The biaxial strain in the (100) plane at which La3In4Cl (I4/mcm) reaches the wanted density

In this part we want to find the biaxial strain in the (100) plane at which the density of La3In4Cl (I4/mcm) reaches 6.622 g/cm³, within 0.020 g/cm³. To answer this we ran calculations with PET-OMat-S in UPET. Only the settings -4.5, -3, -1.5 and 0 % were possible for the runs.

The run at -3 % comes out at 6.918 g/cm³.

Since stretching a crystal usually lowers its density and our value was too high, it made sense to try 0 % next. That run gave 6.636 g/cm³.

That lies within the tolerance of the target, so no more runs are needed.